Here is how I found the biaxial strain in the (001) plane at which MnCo3 (P4/mmm) has a Fermi velocity of 3.01 ×10⁵ m/s, to within 0.01 ×10⁵ m/s. All runs were done with r2SCAN+rVV10 in VASP. The geometries come from an earlier relaxation with PBEsol, not from these calculations. Bear in mind that the calculations can be set up at -2, -1, 0, +1 and +2 % and at no other settings.

My starting point was 0 %, and the result there was 2.91 ×10⁵ m/s. The value was too low. A single run says nothing about the direction, so the second run went to +2 %, where the result was 2.83 ×10⁵ m/s.

A linear estimate from the last two runs gives roughly −2.5 %, and since −2 % is the nearest available setting, I ran that and obtained 3.12 ×10⁵ m/s. With the target somewhere between the results at −2 % and 0 %, I chose −1 %, between the two, and obtained 3.01 ×10⁵ m/s. Since this lies within the tolerance, the search was complete after four runs.